This search aims to find the biaxial strain in the (001) plane at which MgF2 (rutile) attains an in-plane stress of −3.8 GPa, to within 0.4 GPa, using PBE calculations in SIESTA 5.4.2. Only the settings -2, -1, +1 and +2 % were available for the calculations, and any answer must be drawn from them.

At −1 %, the initial run gives −1.8 GPa. The value so far was too high. Because more stretching needs more tensile stress, the next run used −2 %, which gave −3.8 GPa. The search ends at −2 %, where the result of −3.8 GPa meets the target of −3.8 GPa, after two runs.